This entry records a search for the biaxial strain in the (001) plane at which AlCuTe2 (I-42d) has a mean nearest-neighbour distance of 2.6050 Å, to within 0.0010 Å. All runs use HSE06 in the unnamed code. No settings other than -2.4, -1.6, -0.8 and 0 % could be computed in this series.

A first calculation was made at 0 %. It gave 2.6125 Å. The present result is too high, and because stretching a crystal usually moves its atoms apart, the appropriate side of the range is clear. The next run, at -1.6 %, returned 2.5979 Å. According to a linear estimate based on the last two runs, the target lies at about -0.82 %. The nearest possible setting is -0.8 %, and it gave 2.6051 Å. The target is thus met within the tolerance, and the search concludes.